Find the biaxial strain in the (0001) plane for which the density of ScAl2InAs4 (P3m1) is 4.24 g/cm³, to within 0.01 g/cm³. The density comes from PET-OMAD-S calculations in UPET 0.3.1. The available settings are -1.5, -0.75, 0, +0.75 and +1.5 %. There are no runs at any other setting.

The first run is at 0 % and gives 4.20 g/cm³. Current value: too low. The physics says that stretching a crystal usually lowers its density, so the next setting is −0.75 %, and it yields 4.24 g/cm³. This lies within the tolerance of the target, and the search is done.